Determination of the thickness of a film with (001) faces at which CaS (rock salt) attains a specified mean nearest-neighbour distance

For CaS (rock salt), the thickness of a film with (001) faces is to be found at which the mean nearest-neighbour distance equals 2.8136 Å within 0.0010 Å. Runs are made with PET-MAD-S 1.6+D3(BJ) in UPET 0.3.1. Runs are limited to the following settings: 5.6, 8.5, 11.3 and 14.1 Å.

The initial run is carried out at 5.6 Å and gives 2.7913 Å. At the outermost setting used in the first run, the value came out too low, which leaves only the settings on one side. Of these, 8.5 Å is taken next and gives 2.8107 Å. The result moved toward the target without reaching it. Continuing to 11.3 Å gives 2.8132 Å. Agreement with the target within the tolerance is reached, and the search is closed, three runs having been made.